At which shear strain between [0001] and [1-100] does the minimum direct gap of LiNbO3 (R3c) come to 3.529 eV, within 0.006 eV? The question was answered with LDA calculations carried out in GPAW 26.7.0. Each structure entered these calculations after a prior relaxation with r2SCAN. Runs are available at 0, +1.2, +2.4 and +3.6 % and at no other settings, which means the setting in question can only be one of these.

Starting at 0 %, the calculation gives 3.579 eV. The first run sat at one end of the available settings, and its value came out too high. That left settings on one side only, so the search moved to +2.4 %, which gave 3.484 eV.

A linear estimate from the last two results places the target near +1.3 %. The closest setting available is +1.2 %, where the value is 3.526 eV. That is close enough to 3.529 eV to fall within the tolerance, and no further runs were needed.